We determine, through calculations with PET-OMat-S in UPET, the strain along [0001] under uniaxial stress at which the volume per atom of LaLuIr6B4 (P6/mmm) equals 13.735 Å³ within 0.010 Å³. Runs were possible at -3, -1.5, 0, +1.5 and +3 % and at no other settings, which limits the question to these points.

We begin at −3 %, which yields 13.628 Å³. The value so far was too low. Because stretching a crystal usually gives it more volume, the next run used −1.5 %, which gave 13.684 Å³. Following a linear estimate of about −0.1 % from the last two runs, we take the closest available setting, 0 %, which gives 13.739 Å³. The result falls within the tolerance, which ends the search after three runs.